# Screening of crystals that contain lead for elastic constant C33

The objective is to find, among 8 crystals that contain lead, a crystal whose elastic constant C33 is 133.2 GPa within 8.0 GPa. Each candidate is calculated separately with PBEsol in the unnamed plane-wave code.

The candidates and their mean nearest-neighbour distance, as obtained in earlier calculations, are listed in the table below.

```
candidate           mean nearest-neighbour distance (Å)
Ba2Ti3PbO9 (P-3m1)                               2.1382
MgPbO3 (R3c)                                     2.0762
Ge2Pb3C (P3m1)                                   2.5145
Ba2ZrPbO6 (P4/mmm)                               2.2696
Pb8Te4SeS3 (R-3m)                                3.0429
Li4Ag2PbBi (R3m)                                 2.8620
RhPb (NiAs type)                                 2.7369
Cs2Pb2O3 (R-3m)                                  2.4636
```

Previous results for crystals that contain lead suggest that a larger mean nearest-neighbour distance is mostly accompanied by a lower elastic constant C33. The next candidate is chosen on this basis.

The first candidate is Cs2Pb2O3, whose elastic constant C33 comes out as 37.0 GPa. With the result too low, a candidate with a smaller mean nearest-neighbour distance is selected, namely Ba2Ti3PbO9 at 2.1382 Å. It yields 340.4 GPa. A straight line through the last two results puts the target at a mean nearest-neighbour distance of about 2.3604 Å. Of the remaining candidates, Ba2ZrPbO6 comes nearest (2.2696 Å), and it gives 272.1 GPa. Outcome: the target of 133.2 GPa was not reached. Taken together with the guiding rule, the results so far place the wanted mean nearest-neighbour distance between 2.2696 Å and 2.4636 Å. No candidate not yet tried has a value in that interval, and the search has accordingly been stopped. The closest value obtained was 37.0 GPa, for Cs2Pb2O3.